Finding the pressure that gives V2GeSn (Pmmm) a target lattice parameter c

This search looks for the pressure at which V2GeSn (Pmmm) reaches a lattice parameter c of 4.513 Å, within 0.010 Å. I ran the calculations with PBEsol in Quantum ESPRESSO 7.5. I can only run calculations at the following settings: 0, 4, 8 and 12 GPa.

I began with a run at 0 GPa, which gave 4.603 Å. So far the result is too high. It is known that pressure usually shortens the lattice parameters. On that basis I continued with 8 GPa, which gave 4.482 Å.

Since 0 GPa and 8 GPa bracket the target, I tried 4 GPa, between them, and got 4.536 Å. This search stops without a setting that meets the tolerance. The target of 4.513 Å falls between the results of the adjacent settings 4 GPa and 8 GPa, and neither is close enough. The best available is 4 GPa, which gave 4.536 Å. A linear estimate between them places the target at about 5.7 GPa.